## Finding a crystal with a wanted surface energy among films with (0001) faces

Among 9 films with (0001) faces, which reaches a surface energy of 1.56 J/m² to within 0.05 J/m²? Calculations with the chgnet package at the CHGNet 0.3.0 level, one crystal at a time, decide it. The table lists the mean nearest-neighbour distance of each candidate, taken from earlier calculations.

```
candidate,crystal structure,film,mean nearest-neighbour distance (Å)
La(0001),P6_3/mmc,9.1 Å,3.70
Zn(0001),hcp,10.2 Å,2.66
Fe3Co2(0001),R-3m,12.3 Å,2.39
Cu(0001),P6_3/mmc,14.5 Å,2.54
NbGe2(0001),P6_222,9.1 Å,2.68
Mn3Ir(0001),P6_3/mmc,6.0 Å,2.51
Al(0001),P6_3/mmc,6.9 Å,2.84
WSn2(0001),P6_222,7.5 Å,2.78
Co3Ir(0001),P6_3/mmc,8.2 Å,2.47
```

For films with (0001) faces, earlier results mostly pair a larger mean nearest-neighbour distance with a lower surface energy, and this guides the search.

Starting with Mn3Ir(0001), the surface energy comes out as 1.35 J/m². Too low. Next is Fe3Co2(0001), with the smaller mean nearest-neighbour distance of 2.39 Å, giving 1.56 J/m². The result is within tolerance, so this is the crystal sought, and the search ends after two runs.